Using LDA in CP2K 2026.2, we determined the biaxial strain in the (0001) plane required for the in-plane stress of MoTe2 (P6_3/mmc) to equal -2.748 GPa within 0.200 GPa. Runs are available at -1.5, -0.75, +0.75 and +1.5 % and at no other settings.

The search started at +0.75 %, where the value obtained was 1.212 GPa.

The current result was too high, and given that more stretching needs more tensile stress, the appropriate next setting was -1.5 %. This run returned -2.622 GPa.

With this value inside the tolerance, the search was concluded.